Calculations with PBE+D3(BJ) in VASP were used to find the strain along [11-20] under uniaxial stress that brings the density of states near the Fermi level of VBiS4 (P-6m2) to 0.752 states/eV per atom within 0.004 states/eV per atom. The computed settings are restricted to 0, +0.8, +1.6 and +2.4 %.

The search starts at 0 %, with a result of 0.669 states/eV per atom. An end setting was used first and its value is too low. Only one side is left to search, and +0.8 % comes next, with 0.689 states/eV per atom.

The last step went in the right direction but not far enough, so the next run was made further on, at +2.4 %. It gives 0.753 states/eV per atom. The deviation from the target of 0.752 states/eV per atom is within the tolerance, and the search ends after three runs. An interpolation between the runs gives about +2.375 % as the setting for exactly 0.752 states/eV per atom.

All runs are summarized in the table below, in the sequence in which they were carried out.

```
strain (%)  DOS within 0.2 eV of the Fermi level (states/eV per atom)
0                                                               0.669
0.8                                                             0.689
2.4                                                             0.753
```